Search over pressure for a prescribed band gap of BN (P6_3/mmc)

The pressure is varied until the band gap of BN (P6_3/mmc) equals 3.10 eV to within 0.02 eV. Each run is a calculation with PBE in Elk 10.4.9. All calculations were performed on structures that had been relaxed beforehand with rev-vdW-DF2. The set of admissible settings is restricted to 0, 1, 2 and 4 GPa.

The search begins at 0 GPa, where the result is 3.51 eV. With the first run placed at the limit of the range and its value above the target, the choice of direction is fixed. The workflow proceeds to 1 GPa, for which the result is 3.38 eV. A linear estimate based on the last two results places the target near 3.2 GPa. The run is made at the closest available setting, 4 GPa, and yields 3.09 eV. The deviation from 3.10 eV is within the tolerance. The search is therefore complete after three runs.